The task is to find a crystal with an ionisation energy of 5.014 eV, within 0.200 eV, among 12 films that contain germanium. Each candidate is calculated separately with HSE06 in VASP. A separate relaxation with PBE supplied the crystal structures.

The following table gives the band gap of the candidates. The values come from earlier calculations.

<table>
<tr><th>candidate</th><th>crystal structure</th><th>film</th><th>band gap (eV)</th></tr>
<tr><td>TiGe2O6(001)</td><td>C2</td><td>11.7 Å</td><td>5.848</td></tr>
<tr><td>Ge3H(0001)</td><td>–</td><td>10 Å, H-capped, H at the surface</td><td>0.755</td></tr>
<tr><td>SiGe2(100)</td><td>Pmn2_1</td><td>6.0 Å, H-capped</td><td>2.255</td></tr>
<tr><td>GeSn2Te2Se(11-20)</td><td>P3m1</td><td>6.5 Å</td><td>0.914</td></tr>
<tr><td>Ge3N4(0001)</td><td>P6_3/m</td><td>4.7 Å</td><td>1.309</td></tr>
<tr><td>GeTe(11-20)</td><td>R3m</td><td>6.3 Å</td><td>1.003</td></tr>
<tr><td>Ge5Te3SeS(010)</td><td>Cm</td><td>8.2 Å</td><td>1.322</td></tr>
<tr><td>Si3Ge(010)</td><td>P2_1/m</td><td>7.8 Å, H-capped</td><td>2.364</td></tr>
<tr><td>GeO2(100)</td><td>rutile</td><td>11.2 Å</td><td>3.546</td></tr>
<tr><td>Sc2GeTe2Se2(010)</td><td>Imm2</td><td>8.7 Å</td><td>1.446</td></tr>
<tr><td>MgGeN2(11-20)</td><td>P3m1</td><td>8.1 Å</td><td>1.906</td></tr>
<tr><td>SiGeN2O(010)</td><td>Cm</td><td>9.0 Å</td><td>3.204</td></tr>
</table>

Earlier results for films that contain germanium show that those with a larger band gap mostly have a higher ionisation energy. This trend guides the choice of the next candidate.

1. The search starts with GeO2(100). The result is 9.742 eV.
2. The result exceeds the target. We therefore turn to GeSn2Te2Se(11-20), whose band gap of 0.914 eV is smaller. Its value is 4.962 eV.

This lies within the tolerance. This crystal is the one that was sought.